### Exercise: searching crystals of two elements for a wanted effective electron mass

This example searches among 11 crystals of two elements. The goal is an effective electron mass of 0.587 mₑ, within 0.010 mₑ. Each run calculates one candidate with GLLB-SC in GPAW. All structures were first relaxed. This was done with PBEsol. We already know the minimum direct gap of every candidate from earlier calculations. The values are as follows.

\begin{tabular}{lrr}
\hline
candidate & structure & minimum direct gap (eV) \\
\hline
Rb2Se & antifluorite & 5.370 \\
Al2Se3 & R3 & 2.810 \\
Li3P & P6/mmm & 2.929 \\
SiO2 & C222\_1 & 9.968 \\
CdTe & zinc blende & 1.457 \\
ZnS & wurtzite & 3.851 \\
MgO & rock salt & 8.275 \\
GeO2 & P3\_221 & 6.314 \\
InI & Cmcm & 1.682 \\
LiI & rock salt & 7.327 \\
BaO & rock salt & 4.430 \\
\hline
\end{tabular}

To choose, we look at earlier results for crystals of two elements. There, a larger effective electron mass mostly goes with a larger minimum direct gap. The first candidate is Li3P. Its effective electron mass comes out as 0.433 mₑ. The value is below the target. The next candidate should have a larger minimum direct gap. We take GeO2, whose minimum direct gap is 6.314 eV. The result is 0.464 mₑ. The result lies below the target. So we turn to MgO, which has a larger minimum direct gap of 8.275 eV. Its value is 0.412 mₑ. For MgO the value moved the wrong way. The rule of thumb fails here. The minimum direct gap alone does not decide the result. We continue. We are too low. A crystal with a larger minimum direct gap should help. SiO2 has 9.968 eV and gives 0.591 mₑ. This crystal meets the target of 0.587 mₑ. We stop after four runs.